The goal here is to find the pressure at which LiBr (rock salt) has a mean nearest-neighbour distance of 2.59 Å, within 0.01 Å. We answer this with PBEsol, using Quantum ESPRESSO 7.5. The runs can only be made at the following settings: 0, 5, 10 and 15 GPa.

As a starting point, we take 0 GPa. The result is 2.71 Å.

We know that pressure usually brings the atoms closer together. With the current value too high, this points to 10 GPa as the next setting, which gives 2.52 Å.

If we draw a straight line through the last two results, it meets the target at roughly 6.3 GPa. We use the closest setting, 5 GPa, and obtain 2.59 Å.

This meets the tolerance, and the search finishes.